The question is which of 11 crystals of three elements reaches a mean nearest-neighbour distance of 1.8895 Å, with a tolerance of 0.0300 Å. PBEsol calculations in VASP test one candidate at a time.

The mean atomic mass of each candidate is already known:

```
candidate	structure	mean atomic mass (u)
TiGe2O6	I4/mmm	32.12
GaCo4Ru3	P4/mmm	76.08
TiVO4	Pmc2_1	27.13
Ti3NbO8	P6_3mc	30.37
ZrWGe2	Pmmn	105.08
MnCoS2	P-3m1	44.50
PtRuS4	Cmmm	70.73
V2Te2S	P-6m2	77.83
Hf2CN	C2/m	95.75
ZrTa2C3	Cmcm	81.53
CaLaMg4	F-43m	46.03
```

For crystals of three elements, earlier results show that the mean nearest-neighbour distance is mostly larger when the mean atomic mass is higher, so the next candidate is chosen with that in mind.

1. First up is CaLaMg4, with a result of 3.2406 Å.
2. Too high, so the search moves to a lower mean atomic mass. TiVO4, at 27.13 u, gives 1.8159 Å.
3. A linear estimate puts the target near a mean atomic mass of 28.11 u, so Ti3NbO8, the nearest remaining at 30.37 u, comes next. The result is 1.9516 Å.

The results and the rule behind the search point to a mean atomic mass between 27.13 u and 30.37 u, and none of the untried candidates lies within that range. Of the crystals computed in three runs, Ti3NbO8 came closest, at 1.9516 Å.